This section searches 12 crystals that contain tellurium for a density of 4.956 g/cm³, within 0.090 g/cm³. Calculations are done individually with UPET, using PET-MAD-S 1.6+D3(BJ).

Candidates and their known mean atomic masses:

| candidate | mean atomic mass (u) |
|---|---|
| MgTe (NiAs type) | 75.95 |
| Zn3Te2Se (I-4m2) | 88.39 |
| ZnHgTeSe (Pmm2) | 118.14 |
| BiSbTe2S (R3m) | 123.60 |
| LiGaTe2 (I-42d) | 82.97 |
| Sb4TeSeS2I4 (Pm) | 105.44 |
| Li2Al2TeSe3 (C2) | 54.04 |
| Cd4Te3Se (P-43m) | 113.93 |
| Cd2TeSe (Pmn2_1) | 107.85 |
| In2TeS (Pmn2_1) | 97.32 |
| Sb8Te9 (R-3m) | 124.85 |
| Bi3SbTe3Se3 (R3m) | 136.84 |

Among crystals that contain tellurium, a higher mean atomic mass has mostly been found together with a higher density in earlier results. This trend is used to select candidates.

For In2TeS, the first candidate, the calculated density is 5.820 g/cm³.

Above target. Next is MgTe, with a lower mean atomic mass (75.95 u). Result: 4.907 g/cm³.

This crystal is the one sought, and the search ends.